**Crystals of space group Cm that contain oxygen screened by density**

This search looked among 8 crystals of space group Cm that contain oxygen for one with a density of 7.1 g/cm³, within 0.1 g/cm³. Candidates were calculated one after another using PET-OMat-S+D3(BJ) in UPET 0.3.1.

Each candidate's mean atomic mass was known beforehand, as listed here.

<table>
<tr><th>candidate</th><th>mean atomic mass (u)</th></tr>
<tr><td>AlGaO3</td><td>29</td></tr>
<tr><td>AlGa3O6</td><td>33</td></tr>
<tr><td>MgZn3Cd2O6</td><td>45</td></tr>
<tr><td>ScGa3O6</td><td>35</td></tr>
<tr><td>Hf3VO8</td><td>60</td></tr>
<tr><td>Na3Cu5O4</td><td>38</td></tr>
<tr><td>Ti3GeO8</td><td>29</td></tr>
<tr><td>Ti2TaVO8</td><td>38</td></tr>
</table>

For crystals of space group Cm that contain oxygen, earlier results indicated that the density is mostly higher where the mean atomic mass is higher. This was used to pick candidates. The first calculation, for AlGaO3, gave a density of 4.8 g/cm³. The result was below the target, and the next candidate was chosen with a higher mean atomic mass. This was Hf3VO8 (60 u), which gave 7.1 g/cm³. The search ended here, since this crystal was the one being looked for.